**Tuning the mean nearest-neighbour distance of SrHfNbPbO6 (F-43m) through the biaxial strain in the (001) plane**

Which biaxial strain in the (001) plane puts the mean nearest-neighbour distance of SrHfNbPbO6 (F-43m) at 2.206 Å, allowing 0.001 Å either way? Runs with MACE-MPA-0 in MACE 0.3.16 provide the answer. The calculations could be run only at -1.5, -1, -0.5 and 0 %.

The first run, at -1 %, gives 2.213 Å.

The result is too high. Basic physics says that stretching a crystal usually moves its atoms apart. This makes -1.5 % the sensible next setting. It returns 2.206 Å. That counts as a match for 2.206 Å. The search stops after two runs.